The aim is to find the pressure at which LaHO (Fddd) has a lattice parameter c of 11.2960 Å, to within 0.0100 Å. The runs use PBE in Quantum ESPRESSO. The choice is limited to 0, 3, 6, 9 and 12 GPa. Settings in between can't be run.

A first run at 0 GPa comes out at 11.5643 Å. We are too high at the moment. Since pressure usually shortens the lattice parameters, 6 GPa is the sensible next step. It comes out at 11.3947 Å. The linear estimate from the last two runs is about 9.5 GPa. The closest available setting is 9 GPa, and it gives 11.3360 Å. A linear estimate from the last two points puts the target near 11.0 GPa. We run the closest available setting, 12 GPa, and get 11.2924 Å. Close enough to the target of 11.2960 Å. The search ends after four runs.